This section looks for the biaxial strain in the (001) plane that gives TiMo3N4 (P2/m) a mean nearest-neighbour distance of 2.1463 Å, allowing a tolerance of 0.0010 Å. The calculations were carried out with r2SCAN in VASP 6.6.1. For this part of the report, the only settings that could be modelled were -0.8, 0, +0.8 and +1.6 %.

The first run, at 0 %, gives 2.1500 Å.

It is known that stretching a crystal usually moves its atoms apart. As the result up to this point was too high, this pointed towards -0.8 %, which gave 2.1436 Å.

None of the available settings met the tolerance. The target, 2.1463 Å, lies between the results for -0.8 % and 0 %, two neighbouring settings, and -0.8 % comes closest with 2.1436 Å. Drawing a straight line between the two results gives an estimate of about -0.46 % for the target.